## Which of the crystals with the Heusler structure has the minimum optical phonon frequency we need

The question was which of 10 crystals with the Heusler structure has a minimum optical phonon frequency of 197 cm⁻¹, to within 4 cm⁻¹. I calculated the minimum optical phonon frequency for one candidate at a time with AM05 in SIESTA. The table below lists each candidate together with its mean atomic mass, known beforehand.

| candidate | mean atomic mass (u) |
|---|---|
| YTlAu2 | 172 |
| CsK2P | 61 |
| YCdAu2 | 149 |
| Al2CoNi | 43 |
| YInAu2 | 149 |
| AlRu2W | 103 |
| LiGa2Pd | 63 |
| Al2NiRh | 54 |
| AlRu2Mo | 81 |
| Al2NiAg | 55 |

Earlier results for crystals with the Heusler structure show that those with a higher mean atomic mass mostly have a lower minimum optical phonon frequency, and I used that to guide the choice. The search began with Al2NiAg, giving 136 cm⁻¹. That is too low, so the next candidate had a lower mean atomic mass: Al2CoNi, at 43 u. It gave 196 cm⁻¹. So this is the crystal in question, and the search ended after two runs.